What strain along [0001] under uniaxial stress brings the mean nearest-neighbour distance of ZnBeS2 (P3m1) to 2.1312 Å? We accept anything within 0.0010 Å and find it with LDA calculations in GPAW. The settings we can run are -2, -1, 0, +1 and +2 %, and those are the only ones available to us.

We begin at 0 %, which gives 2.1377 Å. The result is too high. It helps to recall that stretching a crystal usually moves its atoms apart. Following that, we try -2 %, which gives 2.1257 Å. A straight line through the last two runs reaches the target at about -1.1 %. The nearest setting we can use is -1 %, and it gives 2.1315 Å. That is within the tolerance of the target, so the search ends here.